Sr2ZnMoO6 (Fm-3m): the biaxial strain in the (110) plane is sought at which the volume per atom equals 11.989 Å³ within 0.020 Å³. Runs use PET-MAD-S 1.6 in UPET 0.3.1. Runs are available only at -3, -2, -1 and 0 %.

Run 1 at 0 % yields 12.451 Å³. Stretching a crystal usually gives it more volume. With the value too high, the next run uses −1 % and gives 12.296 Å³. By a linear estimate the target lies at about −3.0 %. The next run is at the nearest available setting, −3 %: 11.997 Å³. The target is 11.989 Å³, and this result is within tolerance. The search ends after three runs.